The search covers 8 crystals of space group P-43m that contain tellurium. Its aim is a static permittivity of 11.48, within 0.10. Each step is one calculation with PBEsol in Quantum ESPRESSO. Each candidate has a band gap from earlier calculations. These values are collected in the table.

```
candidate	band gap (eV)
Be4Te3Se	1.76
Be4TeSe3	1.86
Na5Li3Te4	2.29
Li2Zn3Te4	1.39
Na3CaYTe4	2.16
Mg4TeSe3	2.02
TaCu3Te4	1.01
NbCu3Te4	0.85
```

The choice of candidate follows a rule for crystals of space group P-43m that contain tellurium. In earlier results, a larger band gap mostly came with a lower static permittivity.

The first candidate is Li2Zn3Te4. Its static permittivity comes out as 10.64. A result that is too low calls for a smaller band gap. The candidate TaCu3Te4 has 1.01 eV. It yields 10.78. The target is higher. Hence NbCu3Te4 is tried, whose band gap is smaller at 0.85 eV. Its value is 11.43. The crystal matches the target within the tolerance. No further candidates are needed.